This section seeks, among 14 crystals that contain silicon, a crystal whose effective electron mass equals 0.55 mₑ to within 0.06 mₑ, with each candidate calculated in turn using PBEsol as implemented in VASP.

The table below gives the minimum direct gap of the candidates, taken from earlier calculations.

| candidate | structure | minimum direct gap (eV) |
|---|---|---|
| Mg2SiSnN4 | I-4 | 2.415 |
| Zr2Hf4SiGeO16 | P-4m2 | 3.870 |
| ZnCdSi2As4 | I-4 | 0.817 |
| ZrSiO4 | Pmn2_1 | 2.507 |
| HfSiO4 | I-4m2 | 4.059 |
| Na2HgSiTeSe3 | Cm | 0.905 |
| SiGeSn2O8 | Imm2 | 1.642 |
| Si3GeO8 | P2 | 4.184 |
| Hf2SiSnO8 | P-1 | 2.952 |
| Zr3SiO8 | P2/m | 2.603 |
| In2SiF6 | Fm-3m | 3.645 |
| La4SiO8 | C2/m | 2.706 |
| Y2TiSiO7 | Cm | 4.412 |
| Si2SnN4 | Imma | 1.684 |

The choice of candidates is guided by earlier results for crystals that contain silicon, in which the effective electron mass is mostly larger where the minimum direct gap is larger. Starting with ZnCdSi2As4, the calculation gives an effective electron mass of 0.07 mₑ. The result lies below the target, so the next candidate should have a larger minimum direct gap. This is SiGeSn2O8, whose minimum direct gap is 1.642 eV, and it yields 0.23 mₑ. The last two results, joined by a straight line, point to a minimum direct gap of about 3.292 eV. The search therefore continues with Hf2SiSnO8, whose minimum direct gap of 2.952 eV is the closest among those left, and obtains 0.48 mₑ. A linear estimate based on the last two results suggests a minimum direct gap of about 3.319 eV. Of the remaining crystals, In2SiF6 (3.645 eV) lies nearest to this, and its result is 0.51 mₑ. This is accordingly the crystal that the search set out to find.